## Value of biaxial strain in the (001) plane giving a required volume per atom for Li4ZrTiSi2O10 (P4mm)

The volume per atom of Li4ZrTiSi2O10 (P4mm) is to reach 10.35 Å³, within 0.02 Å³, by choice of the biaxial strain in the (001) plane. Runs use PBEsol in VASP 6.6.1. The available settings are limited to -2.4, -1.2, 0, +1.2 and +2.4 %.

At 0 % the result is 10.50 Å³.

The current value is too high. It is known that stretching a crystal usually gives it more volume. The next setting is therefore -1.2 %, giving 10.43 Å³.

The last two runs, joined by a straight line, put the target at about -2.6 %. The run at -2.4 %, nearest available, gives 10.35 Å³.

That is close enough to the target, so the search stops here.

The table below gives every run in order of execution.

| strain (%) | volume per atom (Å³) |
|---|---|
| 0 | 10.50 |
| -1.2 | 10.43 |
| -2.4 | 10.35 |